Screening crystals of space group P4/mmm for a target density

Target density 4.0 g/cm³, tolerance 0.3 g/cm³, among 15 crystals of space group P4/mmm. Calculations one candidate at a time, SevenNet-l3i5 in SevenNet 0.13.0.

Each candidate's mean atomic mass is already available:

| candidate | mean atomic mass (u) |
|---|---|
| Ba3CdP2O | 86.0 |
| PdPt | 150.8 |
| MnCrS2 | 42.8 |
| V2MnCo | 53.9 |
| Na4H3F | 14.2 |
| Ca2ScNbO6 | 31.4 |
| NaAuO | 78.7 |
| Ni5SiAs | 56.6 |
| TiAl6W | 49.2 |
| MnCu3N | 51.9 |
| Co2NiSn | 73.8 |
| TiCuRu2 | 78.4 |
| TaRuPb2O6 | 79.2 |
| Sr2CaSn3O9 | 47.7 |
| Mg2ScNbO6 | 28.2 |

Earlier results for crystals of space group P4/mmm show that a higher mean atomic mass mostly goes with a higher density. This guides the choice of the next candidate.

First run on PdPt: 16.1 g/cm³.

A lower mean atomic mass should lower the result. Candidate MnCrS2 (42.8 u) gives 4.4 g/cm³.

From a linear estimate the target lies at a mean atomic mass of about 39.1 u. Ca2ScNbO6, with 31.4 u, comes nearest of those left and gives 3.9 g/cm³.

This crystal meets the target within tolerance, found after three runs. End of search.